Screening crystals of three elements for a target Debye temperature

For 13 crystals of three elements I look for a Debye temperature of 175.9 K, allowing 30.0 K. The Debye temperature is calculated in VASP 6.6.1 with r2SCAN, one candidate after another.

Each candidate's mean atomic mass is given below. These values are known before the search starts.

| candidate | structure | mean atomic mass (u) |
|---|---|---|
| Ti4C3N | Pm-3m | 30 |
| Ga2InAs3 | P3m1 | 80 |
| K2PdAs2 | Cmcm | 67 |
| NiAu2Sn | P4/mmm | 143 |
| K3SeF | Pm-3m | 43 |
| Al2InSb3 | P3m1 | 89 |
| Y2PN | P4/mmm | 56 |
| Al3Sb2As | Imm2 | 67 |
| Al2GaP3 | P3m1 | 36 |
| CsCdCl3 | cubic perovskite | 70 |
| YSc2N3 | P-3m1 | 37 |
| NbV3C4 | Pm-3m | 37 |
| LaScO3 | cubic perovskite | 46 |

Among crystals of three elements, a higher mean atomic mass has mostly gone with a lower Debye temperature in earlier results. I let this guide which candidate to try. I start with CsCdCl3 and obtain 223.6 K. Too high. I therefore pick Al2InSb3, whose mean atomic mass is higher at 89 u, and obtain 258.6 K. Contrary to the rule of thumb, Al2InSb3 lands further from the target. The mean atomic mass evidently does not decide everything, and the search goes on. Since the result lies above the target, I choose a candidate with a higher mean atomic mass. It is NiAu2Sn (143 u), and the result is 163.2 K. This crystal meets the target of 175.9 K, so the search ends here.